Finding the shear strain between [110] and [001] that gives SrTiO3 (cubic perovskite) its wanted band gap

The task: find the shear strain between [110] and [001] that gives SrTiO3 (cubic perovskite) a band gap of 2.284 eV, within 0.005 eV. We use SCAN+rVV10 in VASP 6.6.1. Only the settings 0, +1.12, +2.25 and +3.38 % are available for a run, and the search stays within them.

Starting at +1.12 %, we find 2.260 eV. We need a second point, because the value is too low and one run does not show the way. At 0 % we get 2.287 eV. That is close enough to the target of 2.284 eV, and the search ends here.